This section looks for the biaxial strain in the (0001) plane at which the density of Ge2SnSe3 (P-3m1) is 5.66 g/cm³, within 0.01 g/cm³. All runs use PBE in GPAW. Calculations can be carried out only at the following settings: -0.5, 0, +0.5 and +1 %.

The search starts at 0 %, which gives 5.72 g/cm³. At this stage the value is too high. Given that stretching a crystal usually lowers its density, +0.5 % is the setting to try next, and it gives 5.69 g/cm³.

The last two runs, joined by a straight line, put the target near +1.00 %. +1 % is the closest available setting and gives 5.66 g/cm³. The search is complete, since this value is within the tolerance.

For reference, the complete set of runs is collected here in the order they were made.

```
strain (%)	density (g/cm³)
0	5.72
0.5	5.69
1	5.66
```